A crystal with a band gap of 3.195 eV, within a tolerance of 0.060 eV, is sought among 9 crystals of space group Cc. Calculations are performed one crystal at a time, with r2SCAN0 in VASP. These calculations start from structures relaxed with a different method, PBE.

The mean atomic mass of each candidate is already known and is listed below.

| candidate | mean atomic mass (u) |
|---|---|
| TiSiN2O | 24.0 |
| ZrSiN2O | 32.7 |
| AlGaSe3 | 66.7 |
| Ge2CSO | 41.1 |
| Al2GaSb3 | 81.5 |
| Si2CSO | 23.2 |
| SiGeCSO | 32.2 |
| AlGaS3 | 38.6 |
| Ga2S3 | 47.1 |

For crystals of space group Cc, earlier results indicate that the band gap is mostly smaller where the mean atomic mass is higher. The candidates are chosen on this basis.

A first calculation for Si2CSO gave a band gap of 4.691 eV. To bring the value down, the search moved to a higher mean atomic mass: Ge2CSO, with 41.1 u, gave 3.425 eV. A linear estimate from the last two points places the target near a mean atomic mass of 44.4 u. The closest remaining candidate is Ga2S3, at 47.1 u, which yielded 3.671 eV. Against the expected trend, Ga2S3 moved the value further from the target. Factors other than the mean atomic mass therefore play a part, and the search goes on. As the last result is too high, AlGaSe3, with a higher mean atomic mass (66.7 u), was calculated next and gave 3.184 eV. This is within the tolerance of the target, so this crystal is the one sought, and the search was ended after four runs.